My aim in this section is to find the strain along [001] under uniaxial stress at which Ge2Sn2Te3Se (Cm) attains a minimum direct gap of 0.41 eV, to within 0.01 eV. The calculations were done with PBE, using GPAW. Calculations are available only at the following settings: -3, -2, -1 and 0 %.

At 0 %, the starting point, the result is 0.47 eV. I began at one end of the range of settings, and the result there was too high. All remaining candidates lie on the opposite side, so the second run uses −1 %. It gives 0.46 eV. The last step went in the right direction but not far enough, so I moved further, to −2 %. This gives 0.41 eV. This lies within the tolerance of the target, so I end the search here, after three runs.